# Search among crystals that contain hafnium for a crystal with a specified mean nearest-neighbour distance

From 12 crystals that contain hafnium, a crystal with a mean nearest-neighbour distance of 2.16 Å, within 0.02 Å, was sought. Each candidate was calculated individually with MACE-MPA-0 in MACE.

For all candidates, the mean atomic mass had been determined previously. The values are listed below.

```
candidate      structure  mean atomic mass (u)
Lu4HfSe4O4          C2/m                 96.79
HfTiCrN3            I4mm                 53.40
HfSi4Ge4C            R3m                 59.34
ZrHf4C2N3           Imm2                 87.12
HfCdSb2             P3m1                133.61
HfWO4               P2_1                 71.05
Hf2CrN3             C2/m                 75.17
ZrHfSi2Ge2            C2                 78.52
HfCoSi      half-Heusler                 88.50
HfSiSnC             Pmm2                 84.32
HfMo2N3            P-3m1                 68.74
Hf4PtSi3              Pm                124.16
```

For crystals that contain hafnium, previous results indicated that a higher mean atomic mass was mostly accompanied by a larger mean nearest-neighbour distance. This trend was used to choose the next candidate.

1. The initial candidate, HfWO4, gave a mean nearest-neighbour distance of 2.09 Å.
2. The next candidate, ZrHfSi2Ge2, was chosen for its higher mean atomic mass of 78.52 u, because the previous value was too low. It gave 2.70 Å.
3. As the last result was too high, the search moved to a lower mean atomic mass and took Hf2CrN3 (75.17 u), giving 2.16 Å.

This crystal was therefore the one sought, and the search ended.